# Lattice parameter c of TaNbP2 (Cm) as a function of share of P replaced by Ge

At which share of P replaced by Ge does TaNbP2 (Cm) reach a lattice parameter c of 9.90 Å, within 0.01 Å? Runs with MACE-MPA-0 in MACE 0.3.16 answer this. The available settings are 0, 5.56, 8.33 and 16.67 %, and no others can be run.

The starting run, at 5.56 %, yields 9.94 Å. Too high, and the direction is not yet known. Second run at 0 %: 9.90 Å. Done: 9.90 Å at 0 %. Two runs in all.